The search seeks, among 11 crystals of space group C2/m, one with a density of 6.2 g/cm³ to within 0.2 g/cm³, calculating each candidate in turn with WC in SIESTA.

The candidates, with their known mean atomic mass:

| candidate | mean atomic mass (u) |
|---|---|
| SnPb2O6 | 69.9 |
| Ba4ZrSnO8 | 63.4 |
| Hf2TiN3 | 74.5 |
| NaSc2AuO4 | 46.7 |
| BiP6 | 56.4 |
| Y2HfTiO7 | 46.9 |
| NaCu3Ru2S6 | 50.7 |
| Al2O3 | 20.4 |
| GaInTe3 | 113.5 |
| ZrHfC2 | 73.4 |
| Nb3VO8 | 38.1 |

Among crystals of space group C2/m, a higher mean atomic mass has mostly gone with a higher density in earlier results. The choice of candidates follows this rule.

The first candidate, SnPb2O6, gives a density of 9.1 g/cm³. To lower the result, Nb3VO8, with a lower mean atomic mass of 38.1 u, is calculated next: 5.6 g/cm³. From the last two results, a linear estimate gives a mean atomic mass of about 43.6 u. The closest candidate left is NaSc2AuO4 (46.7 u), which gives 5.6 g/cm³. To raise the result, NaCu3Ru2S6, with a higher mean atomic mass of 50.7 u, is calculated next: 4.4 g/cm³. The result for NaCu3Ru2S6 moved away from the target, against the rule of thumb, so mean atomic mass is not the only factor. Since the value is too low, Ba4ZrSnO8 follows, with its higher mean atomic mass of 63.4 u. The result is 6.4 g/cm³. At 6.4 g/cm³, Ba4ZrSnO8 meets the target of 6.2 g/cm³ in five runs.